## Adjustment of biaxial strain in the (0001) plane to set the density of Si3Ge (R3m)

The biaxial strain in the (0001) plane is sought at which Si3Ge (R3m) has a density of 3.213 g/cm³, with a tolerance of 0.007 g/cm³. Calculations with PBEsol in GPAW decide the question. The set of permitted settings is restricted to -1.5, -0.75, 0, +0.75 and +1.5 %.

Run 1: at 0 %, result 3.136 g/cm³.
It is known that stretching a crystal usually lowers its density. With the present value too low, the next run uses -0.75 % and gives 3.173 g/cm³.
From the last two runs a linear estimate gives about -1.56 %, so the next run is at -1.5 %, the nearest setting to it. It returns 3.210 g/cm³.
With this result the target of 3.213 g/cm³ is reached within the tolerance, and the search stops.